**Which of the crystals that contain magnesium has the formation energy we want**

Finding which of the 9 crystals that contain magnesium has a formation energy of -0.672 eV/atom, within 0.090 eV/atom, meant calculating the candidates one after the other, which I did with PBEsol in VASP 6.6.1. Earlier calculations give the mean nearest-neighbour distance for every candidate, and I have collected these in the following table.

```json
[
  {"candidate": "MgWSe4 (P2/c)", "mean nearest-neighbour distance (Å)": 2.4562},
  {"candidate": "Mg2SeS (P6_3mc)", "mean nearest-neighbour distance (Å)": 2.4793},
  {"candidate": "LuMg (WC type)", "mean nearest-neighbour distance (Å)": 3.2798},
  {"candidate": "MgSnSeS (R3m)", "mean nearest-neighbour distance (Å)": 2.7419},
  {"candidate": "MgZn2Te2Se (I-4m2)", "mean nearest-neighbour distance (Å)": 2.5811},
  {"candidate": "MgHfCdGeO6 (R3)", "mean nearest-neighbour distance (Å)": 1.9672},
  {"candidate": "MgAs3P (Pc)", "mean nearest-neighbour distance (Å)": 2.4030},
  {"candidate": "La2MgTiO6 (P2_1/c)", "mean nearest-neighbour distance (Å)": 2.0524},
  {"candidate": "MgCd4HgSeS5 (Cm)", "mean nearest-neighbour distance (Å)": 2.5086}
]
```

The choice was guided by earlier results for crystals that contain magnesium, where those with a larger mean nearest-neighbour distance mostly also have a higher formation energy.

To begin with I took MgHfCdGeO6, which gave -2.397 eV/atom.

Since the result was below the target, I moved to MgZn2Te2Se, with a larger mean nearest-neighbour distance of 2.5811 Å, and got -0.588 eV/atom.

That makes this crystal the one being looked for, and the search stops here.